## Identifying a crystal with a prescribed longitudinal speed of sound among crystals of two elements

The goal was to identify which of 16 crystals of two elements has a longitudinal speed of sound of 5.7 km/s to within 0.1 km/s. For this purpose, the longitudinal speed of sound was calculated with HSE06 in the unnamed plane-wave code, one candidate after another.

Each candidate's mean atomic mass was known beforehand and is given in the table below.

| candidate | structure | mean atomic mass (u) |
|---|---|---|
| MoAs | NiAs type | 85 |
| TaPd | R-3m | 144 |
| VMo3 | Fm-3m | 85 |
| Ti2In | P6_3/mmc | 70 |
| Pt3Re | I4/mmm | 193 |
| MgSe | rock salt | 52 |
| PdGe | Pnma | 90 |
| IrGe | Pnma | 132 |
| AuPb | NiAs type | 202 |
| Pt4Mo | I4/m | 175 |
| Ti3N2 | R-3m | 34 |
| Al5Mo | R32 | 38 |
| GaN | rock salt | 42 |
| TiAl | P4/mmm | 37 |
| Mo3Ge | Pm-3n | 90 |
| VRu3 | Cu3Au type | 89 |

Earlier results for crystals of two elements show that those with a higher mean atomic mass mostly have a lower longitudinal speed of sound, and this trend guided the choice among the candidates. The initial calculation, for AuPb, gives 2.6 km/s. This is below the target, so we turned to a crystal with a lower mean atomic mass, namely PdGe (90 u), which gives 4.7 km/s. Going by a linear estimate through the last two results, the target lies at a mean atomic mass near 37 u. Among the remaining crystals, TiAl is closest with 37 u, and it gives 7.8 km/s. A straight line through the last two results puts the target at a mean atomic mass of about 73 u. Of those left, Ti2In comes nearest (70 u), and it gives 5.7 km/s. With agreement within the tolerance, this crystal is the one sought, found after four runs.